# The volume per atom of crystals that contain molybdenum: a search for a given value

Among 13 crystals that contain molybdenum, a crystal with a volume per atom of 15.92 Å³, within 0.20 Å³, was sought. Candidates were calculated one after another with MACE-MPA-0 in MACE. The table below gives the mean atomic mass of every candidate, which was known beforehand.

```json
[
  {"candidate": "TiMo3N4", "structure": "P-6m2", "mean atomic mass (u)": 49},
  {"candidate": "MoGe", "structure": "P2_13", "mean atomic mass (u)": 84},
  {"candidate": "Ti2WMoC2", "structure": "P3m1", "mean atomic mass (u)": 67},
  {"candidate": "TiMoC", "structure": "R3m", "mean atomic mass (u)": 52},
  {"candidate": "TaMo2", "structure": "Cmcm", "mean atomic mass (u)": 124},
  {"candidate": "CoW6Mo", "structure": "P-6m2", "mean atomic mass (u)": 157},
  {"candidate": "WMoC", "structure": "Pnc2", "mean atomic mass (u)": 97},
  {"candidate": "TaPt4MoSi6", "structure": "Pm", "mean atomic mass (u)": 102},
  {"candidate": "NbMo3N4", "structure": "P-6m2", "mean atomic mass (u)": 55},
  {"candidate": "MoGe", "structure": "WC type", "mean atomic mass (u)": 84},
  {"candidate": "HfMoO4", "structure": "Cmmm", "mean atomic mass (u)": 56},
  {"candidate": "W2Mo", "structure": "Cmmm", "mean atomic mass (u)": 155},
  {"candidate": "Mo2Si3C5", "structure": "P3m1", "mean atomic mass (u)": 34}
]
```

Earlier results for crystals that contain molybdenum showed that those with a higher mean atomic mass mostly had a larger volume per atom, and this guided the choice of candidates.

The first candidate was NbMo3N4, whose volume per atom came out as 10.24 Å³. The result was too low. A candidate with a higher mean atomic mass was therefore chosen, W2Mo at 155 u, and it gave 15.90 Å³. With this result the crystal being looked for had been found, after two runs.